**Biaxial strain in the (001) plane required for a target density of Ni2SiGe (Pmc2_1)**

The biaxial strain in the (001) plane is sought at which Ni2SiGe (Pmc2_1) has a density of 7.093 g/cm³ within 0.010 g/cm³. Each run is a SevenNet-l3i5 calculation in SevenNet 0.13.0. The choice of setting is restricted to -3, -1.5, 0, +1.5 and +3 %.

A first run at 0 % yields 7.068 g/cm³.

The current value is too low. It is known that stretching a crystal usually lowers its density, so the search moves to -1.5 % and obtains 7.130 g/cm³. The search ends without a match. Settings -1.5 % and 0 % are neighbours whose results bracket 7.093 g/cm³, yet both fall outside the tolerance. Closest is 0 %, at 7.068 g/cm³, and a straight line between the two results meets the target near -0.6 %.